I search for the biaxial strain in the (100) plane that gives ZrO2 (P4_2/mnm) an in-plane stress of 3.3 GPa, within 0.7 GPa. The runs use PBE in CP2K. The available runs cover -2.4, -1.2, +1.2 and +2.4 %, with nothing in between.

The first result, at -1.2 %, is -3.3 GPa.

At this point the result is too low, and more stretching needs more tensile stress. That points to +1.2 %, and the run there gives 3.3 GPa. It falls within the tolerance, which ends the search after two runs.